Among 10 crystals that contain germanium, the workflow seeks one with a mean nearest-neighbour distance within 0.020 Å of 2.346 Å, calculating the mean nearest-neighbour distance with MACE-MPA-0 in MACE 0.3.16 for one candidate at a time. The mean atomic mass is available for all candidates beforehand:

\begin{tabular}{lr}
\hline
candidate & mean atomic mass (u) \\
\hline
Ca2SiGeO6 (Fm-3m) & 28 \\
TiWGe (P-62m) & 101 \\
Pd2Ru2SiGe (P-6m2) & 86 \\
Ti3Ni3SiGe2 (P-6) & 55 \\
SiGe2SnO8 (Pm) & 35 \\
GePb4C3 (Amm2) & 117 \\
Co4Si3Ge (Amm2) & 49 \\
Cr3Co3Ge2 (P-6m2) & 60 \\
Ti4Co7Si3Ge3 (R3m) & 53 \\
Si3Ge (C2/m) & 39 \\
\hline
\end{tabular}

In earlier results on crystals that contain germanium, mean atomic masses and mean nearest-neighbour distances mostly rise together, a higher mean atomic mass going with a larger mean nearest-neighbour distance. The search relies on this.

The first candidate is TiWGe, with a mean nearest-neighbour distance of 2.596 Å. This is too high, so the next candidate has a lower mean atomic mass: Cr3Co3Ge2, with 60 u. It gives 2.406 Å. The last two results give a linear estimate of about 47 u for the mean atomic mass, so Co4Si3Ge, at 49 u, is next. It gives 2.342 Å. The crystal therefore meets the target 2.346 Å, which completes the search.